## Target minimum optical phonon frequency: a search among crystals of space group I-4

Search over 9 crystals of space group I-4. Target minimum optical phonon frequency: 183.4 cm⁻¹ within 4.0 cm⁻¹. Each candidate is a separate GFN1-xTB calculation in tblite 0.8.0. Known mean atomic mass of each candidate:

```
candidate	mean atomic mass (u)
Si4GePbN8	36.0
Al5As4P	46.6
In5AsP4	77.3
HfSi5N8	30.8
ZrSi5N8	24.6
Si4Ge5Sn	59.4
Al4As2PN	37.8
TiSi5N8	21.5
TiSi4GeN8	24.6
```

For crystals of space group I-4, earlier results link mean atomic mass and minimum optical phonon frequency. A higher mean atomic mass mostly means a lower minimum optical phonon frequency. The next candidate is chosen on that basis.

The first candidate is TiSi4GeN8. Its minimum optical phonon frequency comes out as 165.3 cm⁻¹. That is too low. Next comes a crystal with a lower mean atomic mass: TiSi5N8, at 21.5 u. It gives 181.3 cm⁻¹. This crystal fits. The search is complete after two runs.